# Target mean nearest-neighbour distance for Al5GaN6 (P3m1): search over strain along [0001] under uniaxial stress

For Al5GaN6 (P3m1), the strain along [0001] under uniaxial stress is varied until the mean nearest-neighbour distance comes to 1.9056 Å within 0.0005 Å. Runs use VASP 6.6.1 with PBEsol. Runs are possible only at -1.2, 0, +1.2 and +2.4 %.

A first run at 0 % yields 1.8992 Å. The value is too low, and stretching a crystal usually moves its atoms apart. The next setting is therefore +1.2 %, with a result of 1.9021 Å. From a straight line through the last two results, the target lies near +2.6 %. At +2.4 %, the closest available setting, the result is 1.9053 Å. This meets the target 1.9056 Å within the tolerance. The search ends here, after three runs.